Search among crystals that contain nitrogen for a given band gap

One candidate at a time, LDA calculations in VASP 6.6.1 are used to find which of 12 crystals that contain nitrogen reaches a band gap of 0.48 eV, to within 0.05 eV. The crystal structures had been relaxed beforehand with PBE.

The candidates are listed with their known mean atomic masses:

```
candidate   structure  mean atomic mass (u)
Zr3N4           Fd-3m                 47.10
HfTi2Nb3N6       Pmm2                 53.08
TaNb3N4            Pm                 64.46
YGa3N4             Pm                 44.26
ZnSiN2           P3m1                 30.37
GaInN2         Pmc2_1                 53.14
TaN           WC type                 97.48
Li16Nb2N8O        R-3                 15.74
Al2GaIn3N6       C2/m                 46.02
YSc4GaN6           C2                 35.21
Ni8CN           Fm-3m                 49.56
V2CN             R-3m                 31.98
```

For crystals that contain nitrogen, a higher mean atomic mass has mostly been found together with a smaller band gap in earlier results. The next candidate was selected on this basis.

First run, YGa3N4: band gap 1.13 eV. Above target, hence a candidate with a higher mean atomic mass: GaInN2 (mean atomic mass 53.14 u) gives 0.40 eV. Linear estimate: mean atomic mass about 52.17 u. The closest remaining candidate is HfTi2Nb3N6, at 53.08 u. Result: 0.00 eV. HfTi2Nb3N6 does not follow the rule of thumb: its result moved away from the target. Factors besides the mean atomic mass matter. Search continued. Since the result is too low, Al2GaIn3N6 follows, its mean atomic mass being lower at 46.02 u. It gives 0.97 eV. From a straight line through the latest two points, a mean atomic mass of about 49.59 u is expected. Ni8CN (49.56 u) is calculated next: 0.00 eV. Too low. Next is Zr3N4, whose mean atomic mass is lower (47.10 u). Result: 0.50 eV. This result meets the target of 0.48 eV, so the crystal sought has been found, after six runs.